The question is at which thickness of a film with (11-20) faces the mean nearest-neighbour distance of HfBe2 (P6/mmm) reaches 2.303 Å, within 0.001 Å. I answered it with MACE-MPA-0 calculations in MACE 0.3.16. Only the following settings are available for the runs: 5.6, 7.5, 9.4 and 11.3 Å.

I started at 11.3 Å, which gives 2.329 Å. Too high on the first try, and that try was already at one end of the range. So the remaining candidates all lie on one side, and the next run uses 9.4 Å, giving 2.327 Å. Moving on in the same direction, to 7.5 Å, gives 2.313 Å. That step went the right way but not far enough, so the next run is further on, at 5.6 Å. It gives 2.303 Å. That meets the target within the tolerance, and the search ends here.